**Screening crystals of three elements for a target minimum direct gap**

The goal is a crystal with a minimum direct gap of 2.1 eV, within 0.2 eV, from a pool of 14 crystals of three elements. Calculations with PBEsol0, run in VASP, check the candidates one by one. The structures themselves come from an earlier relaxation with PBEsol.

The mean atomic mass of every candidate is already known and listed below.

```
candidate	mean atomic mass (u)
CaSO4 (F-43m)	22.69
Y3ScO6 (R3)	40.77
PbTiO3 (R3m)	60.61
ScInO3 (R3c)	41.55
SiGeSn2 (R3m)	84.53
CdHg2S3 (Cm)	101.63
HfTiO4 (I-4m2)	48.39
Pb2TeSe (P3m1)	155.24
MgGeO3 (R-3)	28.99
TiSO5 (Pnma)	22.85
Al2GaAs3 (P3m1)	58.08
LiCoSe2 (R-3m)	55.95
TiNiSn (half-Heusler)	75.09
BaPbO3 (I4/mcm)	78.51
```

Within crystals of three elements, earlier results link a higher mean atomic mass to a smaller minimum direct gap in most cases. That link steers the choice.

First up is BaPbO3, which gives 1.1 eV. The result is too low. Aiming higher, we pick a candidate with a lower mean atomic mass, namely PbTiO3 with 60.61 u, and obtain 4.1 eV. A straight line through the last two results puts the target at a mean atomic mass of about 72.54 u. Of the crystals left, TiNiSn comes nearest, at 75.09 u, and gives 2.3 eV. That is close enough to the target to end the search, after three runs, with this crystal.